The aim is to find which of 11 crystals of space group C2/m that contain oxygen has a band gap of 3.58 eV, within 0.10 eV. The band gap is calculated with PBEsol in Quantum ESPRESSO 7.5, one candidate at a time.

Previous calculations supply the formation energy of all candidates, as shown in the table below.

```
candidate   formation energy (eV/atom)
YAl2Cu3O6                       -2.147
LaTaPb2O6                       -2.363
Ba2Cu3AgO4                      -1.315
RbTaO3                          -2.685
LaMg2TaO6                       -2.890
LaCO                            -1.906
LiCu7O4                         -0.568
Li2FeO3                         -1.806
La4B2O5                         -2.441
BaHf2O5                         -3.451
LaTaSn2O6                       -2.344
```

In earlier results for crystals of space group C2/m that contain oxygen, candidates with a higher formation energy have mostly had a smaller band gap. This is used here to narrow the choice.

Starting with La4B2O5, we obtain 0.00 eV. The result lies below the target, so the next choice is LaMg2TaO6, with a lower formation energy of -2.890 eV/atom. This gives 3.13 eV. The value is below the target. The next candidate therefore has a lower formation energy: BaHf2O5, at -3.451 eV/atom, gives 3.57 eV. This crystal meets the requirement, and the search is complete after three runs.